## Choice of pressure for a required density in TiNiSi2Ge2 (C2)

We need the pressure that brings the density of TiNiSi2Ge2 (C2) to 6.10 g/cm³, within 0.05 g/cm³. Runs are made with r2SCAN in GPAW. The run grid is fixed at 0, 5, 10 and 20 GPa. Points between these settings cannot be run.

First run, at 0 GPa: 5.96 g/cm³. The last result was too low. The next step follows because pressure raises the density. It is 5 GPa, which gives 6.21 g/cm³. No available setting hits the target. 6.10 g/cm³ lies between the results of the adjacent settings 0 GPa and 5 GPa, and both are outside the tolerance. The nearer one is 5 GPa, at 6.21 g/cm³. A linear estimate places the target at about 2.8 GPa.